Calculations with PBE in SIESTA 5.4.2 were used to determine the share of Zn replaced by Cd at which Mg3Zn2O5 (R-3m) attains a volume per atom of 10.2 Å³, within 0.1 Å³. Within this study, runs can be made at 0, 25, 50, 75 and 100 % and at no other setting.

The first run, at 100 %, gives 11.3 Å³.
75 % was tried next, because the first run, made at the end of the range of settings, gave a value that was too high and left candidates on one side only. It gave 10.9 Å³.
At 25 %, the setting closest to the linear estimate of 31 %, the result is 10.2 Å³.
Since this result is within the tolerance, no further runs were needed. In total, the search took three runs.